Which strain along [010] under uniaxial stress brings the volume per atom of Mo4Se5S3 (Cm) to 19.312 Å³? We accept anything within 0.010 Å³. To find out, we run GFN1-xTB in tblite 0.8.0. The catch is that runs exist for -1, -0.5, 0, +0.5 and +1 % and for nothing in between.

We start at 0 %. The result is 19.197 Å³.

Right now we are too low. From physics, stretching a crystal usually gives it more volume. So the next run should use +1 %. That run gives 19.317 Å³.

This is close enough to 19.312 Å³. We are done, after two runs.